## Search among films that contain nitrogen for a crystal with the wanted ionisation energy

Runs with PBEsol in the unnamed plane-wave code are made on 9 films that contain nitrogen, one candidate at a time, to find one with an ionisation energy of 6.6 eV to within 0.1 eV.

Values of band gap already calculated for the candidates:

```
candidate,crystal structure,film,band gap (eV)
ScAl2InN4(11-20),P3m1,8.3 Å,1.4
Hf2CN4(11-20),P-3m1,7.0 Å,2.1
YScInN3(11-20),P3m1,10.0 Å,1.0
Sc4AlInN6(010),C2/m,9.4 Å,1.0
AlGaAsN(11-20),P3m1,8.8 Å,0.5
Sc5AlN6(100),C2/m,6.6 Å,0.4
HC2N3(110),Cmc2_1,7.7 Å,3.0
Ba2ZnAsN(010),P2_1/m,4.1 Å,0.9
ScAlGaN3(11-20),P3m1,4.8 Å,1.4
```

As a guide: in earlier results for films that contain nitrogen, a larger band gap usually came with a higher ionisation energy.

1. First up is AlGaAsN(11-20), which gives 4.6 eV.
2. The value falls short, so we pick ScAl2InN4(11-20), with a larger band gap of 1.4 eV. Result: 4.8 eV.
3. That is too low, so a crystal with a larger band gap is next: HC2N3(110), whose band gap is 3.0 eV. It gives 6.6 eV.

This is the crystal we were looking for, so the search stops here.